**CaF2 (fluorite): adjusting pressure to reach a given minimum direct gap**

Using the unnamed code at the PBE level, we searched for the pressure giving CaF2 (fluorite) a minimum direct gap of 7.57 eV, within 0.06 eV. Only -2, -1, 0, 1.8, 4.2, 9, 18 and 30 GPa can be used as settings for the runs.

Starting at 30 GPa, we obtain 8.68 eV.
Starting from an extreme setting gave a value above the target. That leaves only the settings on one side, and 1.8 GPa comes next, at 7.53 eV.
Close enough to 7.57 eV, so the search is complete.
For exactly 7.57 eV, interpolation between the runs suggests about 2.78 GPa.